The question was what share of Cd replaced by Hg brings the mean nearest-neighbour distance of CdTe (zinc blende) to 2.8042 Å, give or take 0.0009 Å. I searched for the answer with PBEsol in GPAW 26.7.0. I can't choose the setting freely. The runs can be done at 0, 25, 50, 75 and 100 % and at no other values.

I began with 75 %, which gave 2.8104 Å. The value was above the target. Since a single run doesn't show the direction, I made a second one at 50 %, which gave 2.8074 Å. A straight line through the last two runs reaches the target at about 23 %. The nearest setting I could use was 25 %, and it gave 2.8037 Å. This meets the target of 2.8042 Å within the tolerance, and I ended the search after three runs.